The aim is the share of As replaced by P at which Ga7Sb3As4 (R3) has a Debye temperature of 328 K, to within 2 K. Calculations use PBE in the unnamed code. The choice is limited to 0, 25, 50, 75 and 100 %, since calculations are possible at these settings and at no others.

The first run, at 75 %, gives 318 K. The value is too low. One run gives no direction, so the next run is at 25 %, giving 290 K. A linear estimate puts the target at roughly 93 %, so the next run is at 100 %, the closest setting. It gives 329 K. That result is within the tolerance, and the search stops after three runs.